Using PBEsol in VASP, we calculate the electron affinity of 12 sheets that contain phosphorus one after the other until one of them comes within 0.05 eV of 4.59 eV. From earlier calculations, the band gap of each candidate is already known. The values are listed below.

```
candidate   band gap (eV)
MnGeP2S6             0.79
B3P2N                0.85
AlGaPBr              0.44
BiPS3                0.71
AlGaP2S6             1.46
AlFeP2S6             0.15
PbPS3                2.10
SiGe10P12C           1.21
PbPSe3               1.47
PbPTe3               1.02
Sb2PICl2             0.96
P2O3                 3.93
```

In sheets that contain phosphorus, as earlier results show, the electron affinity mostly decreases as the band gap becomes larger. This served as our guide in the search.

We start with PbPSe3, which gives 4.11 eV. Too low, so we move to a smaller band gap. The candidate MnGeP2S6 has 0.79 eV and gives 4.59 eV. This crystal therefore meets the requirement, which completes the search after two runs.